Using LDA in GPAW, I calculate the formation energy of 10 crystals that contain lutetium one at a time until one reaches −1.10 eV/atom within 0.10 eV/atom.

From earlier calculations I already have the mean nearest-neighbour distance for every candidate:

```
candidate              mean nearest-neighbour distance (Å)
Lu2VPO8 (I-4m2)                                       1.72
Lu2Mg3Sc (P-3m1)                                      3.08
RbLuSe2 (R-3m)                                        2.91
LuTaSiGeO8 (I-4m2)                                    1.76
LuNi2Sn (Heusler)                                     2.70
LuZnSn (half-Heusler)                                 2.74
LuTl3 (Cu3Au type)                                    3.23
LuPO4 (I4_1/amd)                                      1.66
CsLuS2 (R-3m)                                         2.84
LuAuSn (P6_3mc)                                       2.78
```

The choice follows what earlier results show for crystals that contain lutetium, namely that the formation energy tends to rise with the mean nearest-neighbour distance. First I calculate Lu2VPO8 and get −3.31 eV/atom. Below the target. A crystal with a larger mean nearest-neighbour distance comes next, LuZnSn with 2.74 Å, giving −0.37 eV/atom. The result is above the target. Next is LuNi2Sn, with a smaller mean nearest-neighbour distance of 2.70 Å, which gives −0.56 eV/atom. That is too high, so I take a crystal with a smaller mean nearest-neighbour distance next: LuTaSiGeO8, whose mean nearest-neighbour distance is 1.76 Å. It gives −2.99 eV/atom. I did not find a suitable crystal. Based on the results and the guiding rule, the target of −1.10 eV/atom calls for a mean nearest-neighbour distance between 1.76 Å and 2.70 Å, and the candidates not yet computed all lie outside that range. Over four runs, the closest result was for LuNi2Sn, with −0.56 eV/atom.